Change in volume per atom as a selection criterion for point defects in crystals that contain gallium

Which of 11 point defects in crystals that contain gallium has a change in volume per atom of -1.230 %, within 0.100 %? The change in volume per atom is calculated for one candidate at a time with PBEsol in GPAW.

The following table gives, for each candidate, the distance to the site's neighbours as found in earlier calculations.

| candidate | crystal structure | defect | mean distance to neighbours (Å) |
|---|---|---|---|
| Ga2InSb2As | P3m1 | Sn-doped, cell of 24 atoms | 2.70 |
| AlGaTeS2 | Imm2 | I-doped, cell of 30 atoms | 2.66 |
| KGaF4 | I-4m2 | Zn-doped, cell of 30 atoms | 1.83 |
| AlGa2In3As6 | P3m1 | Sn-doped, cell of 36 atoms | 2.66 |
| GaCuI4 | I-4 | Zn-doped, cell of 30 atoms | 2.62 |
| Ga4InAs5 | I-4 | 25% Be | 2.25 |
| AlGa4As5 | I-4 | Be-doped, cell of 40 atoms | 2.27 |
| GaInSb2 | R3m | Zn-doped, cell of 28 atoms | 2.63 |
| AlGaIn2As4 | R3m | Sn-doped, cell of 32 atoms | 2.67 |
| AlGaBiAs | R3m | Pb-doped, cell of 28 atoms | 2.88 |
| YGa3 | Cu3Au type | Ca-doped, cell of 32 atoms | 2.98 |

The choice is guided by earlier results for point defects in crystals that contain gallium, in which a larger distance to the site's neighbours is mostly accompanied by a larger change in volume per atom.

For Pb-doped AlGaBiAs, the first candidate, the change in volume per atom comes out at 2.526 %. The result exceeds the target. The next candidate is therefore Be-doped AlGa4As5, whose distance to the site's neighbours is smaller at 2.27 Å, and it yields -1.527 %. With the result below the target, Zn-doped GaInSb2 follows, having a distance to the site's neighbours of 2.63 Å, which is larger. Its result is -1.173 %. With the target of -1.230 % met within the tolerance, the search ends here, after three runs, with this crystal.